We want the pressure at which CdSiAs2 (P3m1) has a volume per atom of 23.18 Å³, within 0.05 Å³. The calculations for this are done with LDA in GPAW 26.7.0. Only the settings 0, 1, 2 and 3 GPa can be used for the runs, so we have to pick from this list.

We start at 0 GPa and get 23.54 Å³. The value so far is too high. Since pressure lowers the volume per atom, the next run uses 2 GPa, and it gives 22.84 Å³. A linear estimate based on the last two runs points to about 1.0 GPa. At 1 GPa, the nearest available setting, the result is 23.17 Å³. That is close enough to the target of 23.18 Å³, so the search stops here after three runs.